I want the biaxial strain in the (001) plane that brings the mean nearest-neighbour distance of ZrHf3O8 (P1) to 2.100 Å, within 0.002 Å, and I find it through MACE-MPA-0 calculations in MACE 0.3.16. Runs are possible at -1.5, -0.75, 0, +0.75 and +1.5 %, and at no settings outside this list.

I start at 0 %, which gives 2.082 Å. So far the result has been too low. Stretching a crystal usually moves its atoms apart, which is why I chose +1.5 % for the next run. The result was 2.101 Å. This result is close enough to the target of 2.100 Å, and I end the search after two runs.